Finding a crystal with a given mean nearest-neighbour distance among crystals of space group I-4

Goal: a mean nearest-neighbour distance of 2.410 Å, within 0.020 Å. Candidates: 12 crystals of space group I-4. Method: PBEsol+D3 in SIESTA 5.4.2, one candidate per run.

The table below gives the known mean atomic mass of each candidate.

| candidate | mean atomic mass (u) |
|---|---|
| AlInHgTe4 | 121.8 |
| Ga5Sb4P | 86.7 |
| Cd5Te4Se | 115.1 |
| AlGaCu2S4 | 44.0 |
| ZnAl2Se4 | 62.2 |
| In2HgSe4 | 106.6 |
| AlIn4SbAs4 | 90.8 |
| AlGaCu2Te4 | 91.8 |
| BPO4 | 17.6 |
| Mg5Te4Se | 71.1 |
| AlGaCu2Se4 | 67.5 |
| MgCdGe2P4 | 50.7 |

We choose by mean atomic mass. For crystals of space group I-4, a higher mean atomic mass has mostly gone with a larger mean nearest-neighbour distance. First candidate: AlInHgTe4. Result: 2.684 Å. The result is above the target. We pick a crystal with a lower mean atomic mass. This is AlGaCu2Te4, at 91.8 u. It gives 2.571 Å. Linear estimate for the mean atomic mass: about 49.1 u. Nearest remaining candidate: MgCdGe2P4, with 50.7 u. Result: 2.383 Å. A linear estimate from the last two results gives a mean atomic mass of about 56.6 u. The closest remaining candidate is ZnAl2Se4 (62.2 u). Its result is 2.409 Å. This crystal matches the target. The search ends.